Which of 8 crystals of space group I4/mmm that contain oxygen has a bulk modulus of 96.21 GPa, within 2.00 GPa? To answer this, the bulk modulus is calculated candidate by candidate at the PBEsol level using the unnamed plane-wave code.

The candidates are listed below together with their formation energy, as obtained in earlier calculations.

| candidate | formation energy (eV/atom) |
|---|---|
| Ba8Bi4H2O | -1.1646 |
| Ba3Lu2O6 | -3.0729 |
| Ba8Sb4H2O | -1.2262 |
| Ba2Fe2Se2Cl2O | -1.4112 |
| Pb4Bi2O | -0.2319 |
| Ba3Y2O6 | -3.0508 |
| Ba8As4H2O | -1.2024 |
| Ba2Cu3As2O2 | -1.0814 |

Previous results for crystals of space group I4/mmm that contain oxygen reveal an inverse correlation: those with a higher formation energy mostly exhibit a lower bulk modulus. This informs the order of evaluation.

The first candidate, Pb4Bi2O, gives a bulk modulus of 51.80 GPa.

The result is below the target, so Ba2Fe2Se2Cl2O, with a lower formation energy of -1.4112 eV/atom, is calculated next and gives 61.03 GPa.

Since the result lies below the target, the next candidate should have a lower formation energy. The choice is Ba3Y2O6 (-3.0508 eV/atom), giving 91.87 GPa.

As this falls short of the target, a crystal with a lower formation energy is chosen next: Ba3Lu2O6, with -3.0729 eV/atom, which gives 97.04 GPa.

This crystal therefore meets the criterion of 96.21 GPa, and the search concludes after four runs.